# Control of the strain along [0001] under uniaxial stress to set the band gap of GaBSbP (P3m1)

Objective: the strain along [0001] under uniaxial stress at which GaBSbP (P3m1) has a band gap of 0.356 eV, to within 0.010 eV. Method: PBEsol as implemented in VASP. Calculations are available only at the following settings: -4.5, -3, -1.5 and 0 %.

The first run, at 0 %, gives 0.563 eV. An extreme setting was tried first. Its result was too high, which leaves only the settings on one side of it. Of these, −3 % is run next and gives 0.449 eV. The linear estimate is −5.4 %. The nearest setting, −4.5 %, is calculated next and gives 0.352 eV. As this is within tolerance of the target value, no further runs are needed.